### Biaxial strain in the plane normal to [001] required for a specified pressure in ScAl3 (Cu3Au type)

The task is to determine the biaxial strain in the plane normal to [001] that brings the pressure of ScAl3 (Cu3Au type) to −2.4 GPa within 0.1 GPa. All runs use LDA in the unnamed code. Calculations can be carried out for +0.6, +1.2, +1.8, +2.4 and +3 % only, and at no other setting.

Run 1 at +3 %: −3.8 GPa.

Status: too low. Because stretching a crystal lowers the pressure in it, the search moves to +2.4 %, which yields −3.2 GPa.

From a straight line through the two latest results, the target falls at roughly +1.60 %. The closest available setting is +1.8 %. It yields −2.5 GPa.

The result meets the target of −2.4 GPa within tolerance. The search ends after three runs.